Finding a crystal with a given band gap among crystals that contain gallium

Of 14 crystals that contain gallium, one was sought with a band gap of 0.413 eV, within 0.100 eV. The band gap was calculated candidate by candidate, using BLYP in SIESTA 5.4.2. The calculations started from structures already relaxed with PBE.

Before the runs, the mean atomic mass of all candidates was available, as follows.

| candidate | structure | mean atomic mass (u) |
|---|---|---|
| Ga2InSb2As | P3m1 | 95.5 |
| GaPb2BiO6 | Fm-3m | 78.9 |
| Al4GaIn3N8 | P1 | 39.6 |
| AlGaIn2O6 | R3 | 42.2 |
| Ga4P3N | R3m | 48.2 |
| Ga5Sb2As2P | Imm2 | 77.3 |
| Y2AlGaO6 | R3 | 37.1 |
| Nb3Ga | Pm-3n | 87.1 |
| Y3GaIn2N6 | P4mm | 54.2 |
| GaIn3BN5 | R3m | 49.5 |
| NbV5Ga2 | P-4m2 | 60.9 |
| Al4Ga3InN8 | P1 | 34.0 |
| Ga2InAsP2 | Imm2 | 65.2 |
| MgAlGaO4 | R3m | 26.4 |

For crystals that contain gallium, earlier results showed mean atomic mass and band gap moving in opposite directions: where the mean atomic mass was higher, the band gap was mostly smaller. The candidates were chosen accordingly. A first calculation on Y2AlGaO6 gave a band gap of 3.449 eV. To bring the value down toward the target, a higher mean atomic mass was tried: Nb3Ga, at 87.1 u, which gave 0.000 eV. A linear estimate gave a mean atomic mass of about 81.1 u for the target. Among the remaining crystals, GaPb2BiO6 (78.9 u) came nearest. It gave 0.000 eV. Below target, so the search went to Ga2InAsP2, whose mean atomic mass of 65.2 u is lower. Result: 0.466 eV. Its result lay within the tolerance, so this was the crystal looked for. The search ended after four runs.